Target: a volume per atom of 11.7 Å³ ± 0.1 Å³ for BaLiLaTeO6 (F-43m). Runs with PET-OMAD-S in UPET vary the pressure until the target is met. Runs are possible only at 0, 4, 8 and 16 GPa.

The first try uses 0 GPa and yields 13.2 Å³. The current result is too high. It is known that pressure lowers the volume per atom. This points to 8 GPa, which gives 12.3 Å³. By a straight line through the two latest runs, the target falls at about 13.3 GPa. The closest setting, 16 GPa, yields 11.7 Å³. The result is close enough to the target of 11.7 Å³. The search stops here.

All runs described above appear here in the order of their execution.

```
pressure (GPa)	volume per atom (Å³)
0	13.2
8	12.3
16	11.7
```